**A target bulk modulus among crystals that contain aluminium**

Using VASP and PBE, the bulk modulus of 13 crystals that contain aluminium is calculated one candidate at a time until a value of 142 GPa within 6 GPa is found.

The table below lists the formation energy of each candidate, taken from earlier calculations.

| candidate | structure | formation energy (eV/atom) |
|---|---|---|
| AlAsO3 | R3m | -2.026 |
| Al3InSbAsP2 | Pmm2 | -0.360 |
| ScAlCu2O4 | P-3m1 | -2.162 |
| AlH3 | R-3c | -0.004 |
| LaAlO3 | cubic perovskite | -3.311 |
| ScAlN2 | R3m | -1.389 |
| Al2NiCu | P4/mmm | -0.449 |
| GaAlN2 | Pmn2_1 | -0.933 |
| ScAlO3 | R32 | -3.197 |
| Al3FeCo4 | Im-3m | -0.464 |
| AlCoAgPt | P4mm | -0.157 |
| Nb3Al8 | C2/m | -0.344 |
| AlGa3In2Sb6 | P3m1 | -0.130 |

The choice is guided by earlier results for crystals that contain aluminium, in which a higher formation energy mostly came with a lower bulk modulus.

1. For AlAsO3, the first candidate, a bulk modulus of 102 GPa is obtained.
2. With the result too low, ScAlO3 is calculated next, as its formation energy of -3.197 eV/atom is lower. The value obtained is 199 GPa.
3. The last two results, joined by a straight line, point to a formation energy of about -2.509 eV/atom. The candidate ScAlCu2O4, with -2.162 eV/atom, lies closest and gives 146 GPa.

This result is close enough to 142 GPa, and the crystal is taken as the one sought. In total, three runs were made.